### Tuning the band gap of Sr2HfTiO6 (I4/m) through the biaxial strain in the (001) plane

The question was at which biaxial strain in the (001) plane the band gap of Sr2HfTiO6 (I4/m) reached 2.72 eV, within 0.01 eV. We answered it with PBE calculations in CP2K. Before these calculations, the structures were relaxed with PBEsol. Runs were possible only at 0, +1.2, +2.4 and +3.6 %.

The search began at 0 %, which gave 2.79 eV. The first run had used the setting at one end of the range. Its result was too high. Only settings on one side were left. The next was +1.2 %. It gave 2.72 eV. The target was 2.72 eV, and this result fell within the tolerance. The search ended.